Using CP2K 2026.2 with PBE+D3(BJ), we search for the biaxial strain in the (0001) plane at which BN (wurtzite) has a minimum direct gap of 7.793 eV, to within 0.020 eV. Runs can be done at 0, +1, +2 and +3 %, but not at any setting in between or beyond.

The search begins at 0 %, with a result of 8.273 eV. Starting at one end of the range gave a value above what we want. From here the search can only go one way, so we try +1 %. The result is 8.132 eV. A linear estimate from the last two runs points to about +3.4 %. We use +3 %, the nearest setting we can run, and obtain 7.790 eV. This lies within the tolerance, and we stop here after three runs.